Which of 12 crystals that contain silver has an elastic constant C12 of 95.44 GPa, within 6.00 GPa? To find out, we calculate the elastic constant C12 for one candidate after another with PET-OMat-S in UPET.

We start from the formation energy of each candidate, which earlier calculations provide, as shown in the following table.

| candidate | formation energy (eV/atom) |
|---|---|
| CuAgAu3Sn3 (P3m1) | -0.10 |
| Cu3Ag2BrCl4 (R3m) | -0.50 |
| Ba3AgN (P6_3/mmc) | -0.32 |
| Al3Ni2Ag (P4/mmm) | -0.45 |
| Gd2AgGe2 (P4/mbm) | -0.71 |
| MgAgN (P6_3/mmc) | 0.19 |
| TmCo3Ag2 (P6/mmm) | 0.08 |
| NiAgRu2 (P4/mmm) | 0.52 |
| Co3NiCu3Ag (P-6m2) | 0.22 |
| MgTiTlAg (F-43m) | 0.06 |
| ScAgS2 (P3m1) | -1.22 |
| Al6CoAg4Pt (P4/mmm) | -0.27 |

To pick candidates, we rely on what earlier results for crystals that contain silver show: those with a higher formation energy mostly also have a higher elastic constant C12.

Starting with ScAgS2, the elastic constant C12 is 45.04 GPa.

Below target. A candidate with a higher formation energy is taken: Gd2AgGe2, formation energy = -0.71 eV/atom, giving 56.47 GPa.

Because the result is too low, we choose Cu3Ag2BrCl4 next, whose formation energy of -0.50 eV/atom is higher. Its value is 30.29 GPa.

For Cu3Ag2BrCl4 the result went away from the target despite its formation energy, a reminder that the rule of thumb is only rough. The search continues. Because the result is too low, we choose Al6CoAg4Pt next, whose formation energy of -0.27 eV/atom is higher. Its value is 98.28 GPa.

Since the result agrees with the target value, 95.44 GPa, within the tolerance, this is the crystal we wanted.